## Which strain along [001] under uniaxial stress gives BaRh2As2 (I4/mmm) the volume per atom we want

Take BaRh2As2 (I4/mmm). Which strain along [001] under uniaxial stress gives it a volume per atom of 21.03 Å³, to within 0.01 Å³? We'll find out by running WC in SIESTA. We can't pick any setting we like. We can run at -1, 0, +1 and +2 %, and only there.

Let's begin at 0 %. We get 20.96 Å³.

Our value is too low. Because stretching a crystal usually gives it more volume, the next step is +2 %. It gives 21.12 Å³.

The straight line through the last two results reaches the target near +0.9 %. So next is +1 %, the closest we have. That gives 21.03 Å³.

That is inside the tolerance. We end the search after three runs.